Using PBEsol in the unnamed code, we search for the biaxial strain in the (001) plane at which the in-plane stress of KY2CuS4 (Cmcm) lies within 0.10 GPa of -1.21 GPa. In this exercise the calculations can be carried out only at the settings -1, -0.5, +0.5 and +1 %, so the answer must be chosen from among these values.

At -0.5 %, the starting point, the result is -0.61 GPa. So far the value is too high. Since more stretching needs more tensile stress, the next setting should lie on the side that corrects this, and we therefore try -1 %, which gives -1.23 GPa. This falls within the tolerance, and with it the search ends after two runs in all. Interpolation between the calculated points puts the setting for exactly -1.21 GPa at roughly -0.984 %.